At which biaxial strain in the (001) plane does the volume per atom of Mn3PtIrMo3 (Pm) reach 13.6 Å³, within 0.1 Å³? Calculations with LDA in VASP answer this. The possible settings are 0, +1.5, +3 and +4.5 %. Values between them were not calculated.

The search starts at +1.5 %. This gives 13.3 Å³. The last result was too low. In general, stretching a crystal usually gives it more volume. This led to +3 % as the next setting, with a result of 13.6 Å³. This is within the tolerance, and the search ended.